We look for a crystal with an ionisation energy of 6.591 eV, give or take 0.100 eV, among 13 films with (110) faces that contain oxygen. The ionisation energy is computed for one candidate after another, with PBEsol in VASP. We already have the mean nearest-neighbour distance for all candidates from earlier calculations. Here they are:

| candidate | crystal structure | film | mean nearest-neighbour distance (Å) |
|---|---|---|---|
| HfMoN2O2(110) | C2/m | 11.2 Å | 1.8663 |
| Mg2ZnBeO4(110) | – | 8 Å, Be at the surface | 1.9377 |
| NbBO4(110) | I4_1/amd | 4.4 Å | 1.5808 |
| BaO2(110) | I4/mmm | 13.3 Å | 1.8651 |
| Hf3Sn3S10O2(110) | – | 8 Å, O at the surface | 2.3160 |
| Ta2O5(110) | Cmmm | 11.0 Å | 1.9054 |
| HfO2(110) | I4_1/amd | 8.4 Å | 1.9719 |
| Zr3Hf2O10(110) | – | 7 Å, Hf at the surface | 1.9820 |
| Ba2YNbO6(110) | – | 9 Å, O at the surface | 2.1416 |
| ZnO(110) | zinc blende | 8.1 Å | 1.9199 |
| SiO2(110) | I-42d | 7.1 Å | 1.5851 |
| Zn5S3O2(110) | – | 10 Å, O at the surface | 2.1147 |
| CaV2O6(110) | C2/m | 6.8 Å | 1.7515 |

Past results for films with (110) faces that contain oxygen point the way: a larger mean nearest-neighbour distance has mostly come with a lower ionisation energy, and the choice follows from that. The first candidate is Zr3Hf2O10(110), and its ionisation energy comes out as 6.036 eV. Below the target. Ta2O5(110) has a smaller mean nearest-neighbour distance, 1.9054 Å, and gives 6.547 eV. This crystal meets the requirement, which finishes the search after two runs.